## Search among crystals of space group P4mm that contain oxygen for a crystal with a prescribed band gap

Among 9 crystals of space group P4mm that contain oxygen, we searched for one with a band gap of 3.00 eV, within 0.10 eV, calculating one candidate at a time with Quantum ESPRESSO at the PBE level.

The following table collects the formation energies of the candidates, which are known from earlier calculations.

| candidate | formation energy (eV/atom) |
|---|---|
| SrTiO3 | −3.151 |
| LiNbO3 | −2.501 |
| HfTi2Pb3O9 | −2.358 |
| BaYCuAgO5 | −1.678 |
| Mg2ZnHgO4 | −1.589 |
| InNiO3 | −0.783 |
| SrZrO3 | −3.260 |
| BaCaZr2O6 | −3.194 |
| WMoO6 | −2.034 |

Earlier results for crystals of space group P4mm that contain oxygen show that those with a higher formation energy mostly have a smaller band gap. This guides the choice among the candidates.

For the first candidate, SrTiO3, the calculation gives 1.90 eV. The value lies below the target, and the next candidate, SrZrO3, has a lower formation energy of −3.260 eV/atom. It yields 3.38 eV. The value lies above the target, and the next candidate, BaCaZr2O6, has a higher formation energy of −3.194 eV/atom. It yields 2.98 eV. With this result, the search has found the crystal it was looking for, after three runs.